This example shows how to search 12 crystals of space group I-4 for a mean nearest-neighbour distance of 2.4435 Å, to within 0.0200 Å, by calculating the mean nearest-neighbour distance of one candidate at a time with HSE06 in VASP. The following table gives the mean atomic mass of each candidate. These values are already known.

```
candidate    mean atomic mass (u)
AlGaCu2Se4                     67
Ga4SeC2S                       52
Cu2ZnSnSe4                     78
ZnInCdCuS4                     61
Zn2GeSnP4                      56
MgHgGe2As4                     84
ZnCu2GeSe4                     73
In4SeC2S                       74
SiGeO4                         27
ZnCuAgSnSe4                    84
Al4SeC2S                       30
CdCu2GeSe4                     79
```

We can use earlier results for crystals of space group I-4 here: those with a higher mean atomic mass mostly have a larger mean nearest-neighbour distance, so this guides the choice.

We begin with Ga4SeC2S, which gives a mean nearest-neighbour distance of 2.1050 Å. That falls short of the target, so we choose a candidate with a higher mean atomic mass, namely Cu2ZnSnSe4 at 78 u. The calculation gives 2.4590 Å. This is within the tolerance, so this crystal is the one we were looking for.